## Ga2SbAs (R3m): adjusting pressure to reach a set lattice parameter c

At what pressure does Ga2SbAs (R3m) have a lattice parameter c of 19.9957 Å, within 0.0300 Å? PBEsol runs in VASP are used to find out. Runs are possible only at 0, 1.5, 3, 4.5 and 6 GPa.

At 0 GPa, the first result is 20.4366 Å. The value so far is too high. Since pressure usually shortens the lattice parameters, the next setting is 3 GPa. It gives 20.1370 Å. Drawing a straight line through the last two results puts the target at about 4.4 GPa. The run at 4.5 GPa, the nearest setting, gives 20.0076 Å. Here the search ends, since the result is within the tolerance.